Screening crystals that contain barium by formation energy

One at a time, 12 crystals that contain barium are calculated with PW91 in SIESTA until one reaches a formation energy of -0.641 eV/atom, within 0.100 eV/atom.

Earlier calculations provide these volumes per atom for the candidates:

| candidate | volume per atom (Å³) |
|---|---|
| Ba2CuS3 (P-6) | 35.259 |
| BaSn2P2 (I4/mmm) | 28.911 |
| BaZrPCl (R3m) | 25.761 |
| BaCu2S2 (I4/mmm) | 19.594 |
| BaSrTi2O6 (I4mm) | 12.815 |
| Ba2LaTaO6 (R-3) | 16.436 |
| BaAl2PbO6 (P4/mmm) | 11.757 |
| BaPd2As2 (P4/mmm) | 22.601 |
| BaTiAl2O6 (P4/mmm) | 10.627 |
| BaHg2P2 (I4/mmm) | 24.325 |
| BaSi6 (Cmcm) | 20.453 |
| BaZr2SnO6 (Pmm2) | 15.040 |

Earlier results for crystals that contain barium show that a larger volume per atom mostly goes with a higher formation energy. This guides the choice. The search starts with BaCu2S2, which gives -1.036 eV/atom. The value falls short of the target, which points to a larger volume per atom. BaPd2As2, with 22.601 Å³, gives -0.786 eV/atom. Drawing a straight line through the two latest points gives a volume per atom near 24.345 Å³, so BaHg2P2 (24.325 Å³) is next. It gives -0.592 eV/atom. The search ends here. This crystal meets the target of -0.641 eV/atom.